The question was at which strain along [110] under uniaxial stress the transverse strain of ZnPtTeSe (P4/mmm) reaches 0.55 %, within 0.05 %. It was answered by calculations with r2SCAN in the unnamed code. Only -2.4, -1.2, +1.2 and +2.4 % are available as settings for these runs.

The search was started at -1.2 %, where 0.26 % was obtained.

It is known that a crystal that is stretched in one direction usually shrinks across it. With the current value too low, the search was therefore moved to -2.4 %, where 0.53 % was found. The tolerance is met by this value, so the search was concluded.